Objective: find the thickness of a film with (0001) faces at which the minimum direct gap of AlGaO3 (R-3) reaches 3.732 eV within 0.020 eV. Each run is a PBEsol calculation in Quantum ESPRESSO 7.5. Runs are available only at the following settings: 4.4, 8.8, 13.3 and 17.7 Å.

Run 1, at 4.4 Å: 2.903 eV. The first run used a setting at one end of the available range and gave a value below the target. Only settings on one side remain. The next run uses 13.3 Å and gives 3.788 eV. The target lies between the results at 4.4 Å and 13.3 Å. The next run is at 8.8 Å, which lies between them, and gives 3.739 eV. This value lies within the tolerance around the target of 3.732 eV, so the search stops here.